This section searches 8 crystals that contain zinc for a formation energy of −1.979 eV/atom, within 0.050 eV/atom. Each candidate is calculated in turn with PBE in Quantum ESPRESSO 7.5.

The table shows the mean nearest-neighbour distance for each candidate. These values were obtained in earlier calculations.

```
candidate  structure  mean nearest-neighbour distance (Å)
Mg3ZnSe4       P-43m                               2.5373
CaZn2As2       P-3m1                               2.6375
TiZnPt2      Heusler                               2.7068
ZnIr2C2       I4/mmm                               2.1966
MgZnO2           R3m                               1.9896
Na2ZnSiO4         Pc                               1.8573
MgZnAsF        P-6m2                               2.3784
MgZnTe2       Pmn2_1                               2.7133
```

Within crystals that contain zinc, the formation energy is mostly higher where the mean nearest-neighbour distance is larger. This rule from earlier results directs the search.

A first calculation for MgZnTe2 yields a formation energy of −0.651 eV/atom. Too high a value calls for a smaller mean nearest-neighbour distance. The next candidate is ZnIr2C2, at 2.1966 Å. The result is 0.647 eV/atom. The result for ZnIr2C2 moved away from the target, against the rule of thumb. So the mean nearest-neighbour distance is not all that counts. The search goes on. As the result lies above the target, the search continues with Na2ZnSiO4, where the mean nearest-neighbour distance is smaller at 1.8573 Å, and obtains −2.133 eV/atom. Too low a value calls for a larger mean nearest-neighbour distance. The next candidate is MgZnO2, at 1.9896 Å. The result is −2.011 eV/atom. The target of −1.979 eV/atom is reached within the tolerance. This crystal is the answer, found after four runs.